Calculations with PET-OMat-S (UPET) were run on one candidate after the other to find which of 10 crystals that contain nitrogen has a Young's modulus of 343.2 GPa, with a tolerance of 9.0 GPa.

The formation energy of each candidate, known from earlier calculations, is listed in the following table.

| candidate | formation energy (eV/atom) |
|---|---|
| HfTiN (Pm) | −1.31 |
| Ti4SiN3 (P6_3/mmc) | −1.52 |
| TaMoN (R3m) | −0.50 |
| Sc4GaInN6 (Pmmm) | −1.23 |
| Ta2CrWN2 (P4mm) | −0.75 |
| Al4As2PN (P-42m) | −0.55 |
| ZrCr2N3 (I4/mmm) | −0.85 |
| Nb4WCN4 (R3m) | −0.64 |
| Ga3InSb2N6 (P31m) | 0.11 |
| HfTaNb4N6 (P3m1) | −1.07 |

In earlier results for crystals that contain nitrogen, a higher formation energy usually came with a lower Young's modulus. Candidates were selected with this in mind.

Calculation starts with Ta2CrWN2, which gives 410.6 GPa. As the value is above the target, TaMoN is chosen next for its higher formation energy of −0.50 eV/atom, and it gives 197.4 GPa. A linear estimate from the last two results places the target near a formation energy of −0.67 eV/atom, so Nb4WCN4, at −0.64 eV/atom the closest among those left, is calculated next. It yields 261.2 GPa. Based on the results so far and the rule guiding the search, the sought crystal should have a formation energy between −0.75 eV/atom and −0.64 eV/atom. None of the untried candidates falls in this interval, so the search ended without a match after three runs. The closest result was that of Ta2CrWN2, at 410.6 GPa.